At which share of Sc replaced by In does the volume per atom of CuScO2 (R-3m) reach 13.91 Å³, within 0.07 Å³? Calculations with MACE-MPA-0+D3(BJ) in MACE answer this. Runs could be performed at 0, 33.3, 66.7 and 100 % and at no other settings.

The search begins at 66.7 %, which gives 13.70 Å³. This is too low, and one run does not show which way to go, so a second run is made at 100 %. It gives 14.04 Å³. The search therefore ends without a match. Its closest result is 14.04 Å³, obtained with 100 %. The target of 13.91 Å³ lies between the results for 66.7 % and 100 %, and a straight line through them would reach it at roughly 87 %.